Adjustment of the thickness of a film with (100) faces for a chosen mean nearest-neighbour distance of Sc3In2N5 (C2/m)

At what thickness of a film with (100) faces does the mean nearest-neighbour distance of Sc3In2N5 (C2/m) come to 2.1721 Å, within 0.0040 Å? Calculations with PBEsol in the unnamed code provide the answer. Only a fixed set of settings could be run, namely 4.6, 9.2, 13.8 and 18.4 Å.

My first calculation was made at 4.6 Å and gave 2.1157 Å. Since the first result, taken at the outermost setting, was too low, only one direction was left to explore. The next run used 9.2 Å and returned 2.1470 Å. Since the value moved toward the target but fell short, I went further, to 18.4 Å, and obtained 2.1870 Å. Because the target lies between the results for 9.2 Å and 18.4 Å, the next setting was 13.8 Å, giving 2.1730 Å. The result meets the target of 2.1721 Å within the tolerance, which ended the search after four runs.